**Finding a crystal with a chosen ionisation energy among films that contain chlorine**

Among 17 films that contain chlorine, we want the one that reaches an ionisation energy of 5.865 eV, within 0.100 eV. We compute the ionisation energy with HSE06 in VASP 6.6.1, one crystal after another. Before these calculations, we relax the crystal structures with a different method, PBE.

Earlier calculations tell us the band gap of all the candidates. Let us write them down.

```
candidate	crystal structure	film	band gap (eV)
KCdCl3(010)	Pnma	8.1 Å	5.07
K2BrCl(11-20)	R-3m	9.2 Å	5.11
Sr3Cl2F4(111)	–	10 Å, Cl at the surface	6.79
Na5Br4Cl(100)	I4/mmm	8.4 Å	4.78
K6BrCl5(110)	P2/m	7.9 Å	4.52
KCl(110)	rock salt	15.8 Å	5.55
GaCuPCl(11-20)	R3m	7.7 Å	2.87
Li2ICl(11-20)	R-3m	4.0 Å	5.36
BaHCl(100)	P4/nmm	11.1 Å	4.45
CsCl(001)	rock salt	10.6 Å	5.75
Na2ClF(110)	P4/mmm	13.3 Å	6.67
K2HCl(11-20)	R-3m	8.6 Å	3.77
Na3BrCl2(11-20)	P-6m2	4.0 Å	5.96
NaCuCl2(11-20)	P3m1	6.1 Å	3.85
LaCl3(10-10)	P6_3/m	13.2 Å	5.74
Na3ICl2(11-20)	P-3m1	8.5 Å	4.37
K4NaCl5(100)	C2/m	6.4 Å	4.14
```

Among films that contain chlorine, a larger band gap mostly goes with a higher ionisation energy, judging by earlier results. That guides our choice here. The first candidate is KCdCl3(010), which gives 8.114 eV. Since we're above the target, we try K2HCl(11-20), with its smaller band gap of 3.77 eV. It gives 4.725 eV. The linear estimate from our last two results points to a band gap of about 4.21 eV. We take K4NaCl5(100), nearest at 4.14 eV, and get 5.920 eV. This crystal fits 5.865 eV, and the search ends here after three runs.